This study identifies, by calculation, the biaxial strain in the (010) plane required for the volume per atom of CoRuSn2 (P2_1) to equal 16.945 Å³ within 0.009 Å³. All runs use SevenNet-0 as implemented in SevenNet 0.13.0. The settings considered here are limited to -1, -0.5, 0, +0.5 and +1 %.

The search begins at 0 %, where the value is 16.924 Å³. The present value is too low. Because stretching a crystal usually gives it more volume, the appropriate next setting is +1 %, and this yields 17.022 Å³. With the target bracketed by 0 % and +1 %, the next calculation is performed at +0.5 %, giving 16.971 Å³. The target of 16.945 Å³ is bracketed by the neighbouring settings 0 % and +0.5 %, but both results lie outside the tolerance. The best available setting is 0 %, which gives 16.924 Å³, and a straight-line interpolation puts the target at approximately +0.22 %.